**Search among crystals that contain indium for a given effective hole mass**

Which of 9 crystals that contain indium has an effective hole mass of 0.4 mₑ, within 0.1 mₑ? Candidates are calculated one at a time with PBE in FLEUR MaX-R8.1. Before these calculations, each structure was relaxed with PBEsol. From earlier calculations, the candidates have the following values of minimum direct gap:

```json
[
  {"candidate": "InBN2", "structure": "R-3m", "minimum direct gap (eV)": 0.7},
  {"candidate": "YSc2InN4", "structure": "P4mm", "minimum direct gap (eV)": 0.4},
  {"candidate": "Li2YInO4", "structure": "I-4m2", "minimum direct gap (eV)": 3.1},
  {"candidate": "AlIn2AsP2", "structure": "I-4m2", "minimum direct gap (eV)": 0.9},
  {"candidate": "AlInS3", "structure": "P6_3/mmc", "minimum direct gap (eV)": 1.2},
  {"candidate": "Lu3InN4", "structure": "C2/m", "minimum direct gap (eV)": 1.4},
  {"candidate": "AlInO3", "structure": "P6_3/mmc", "minimum direct gap (eV)": 2.7},
  {"candidate": "Y2ScInN4", "structure": "Cm", "minimum direct gap (eV)": 1.4},
  {"candidate": "BaInAs", "structure": "P3m1", "minimum direct gap (eV)": 0.8}
]
```

The choice is guided by earlier results for crystals that contain indium: a larger minimum direct gap there mostly comes with a larger effective hole mass.

1. Starting with AlInS3, the result is 0.8 mₑ.
2. Since the value is too high, the next candidate is YSc2InN4, whose minimum direct gap is smaller (0.4 eV). Result: 0.4 mₑ.

The crystal therefore meets the target 0.4 mₑ, which completes the search.